A search over the pressure for a target volume per atom of BaAg2GeS4 (I-42m)

We seek the pressure at which BaAg2GeS4 (I-42m) has a volume per atom of 21.0 Å³. A deviation of 0.2 Å³ is accepted. The volume per atom is calculated with PBEsol, using the unnamed plane-wave code. Runs are possible at -2, -1, 0, 0.3, 0.7, 1.5, 3, 5, 7.5 and 10 GPa, and at no other setting.

A first calculation at 0 GPa yields 22.8 Å³. So far the result is too high. It is known that pressure lowers the volume per atom. The search therefore moves to 0.7 GPa. The value there is 22.4 Å³. A linear estimate from the last two results points to about 3.15 GPa. We take the closest setting, 3 GPa, and obtain 21.6 Å³. Drawing a straight line through the last two points, we expect the target near 4.73 GPa. The run at 5 GPa, the nearest setting, gives 20.9 Å³. The target of 21.0 Å³ is thus met. The search required four runs.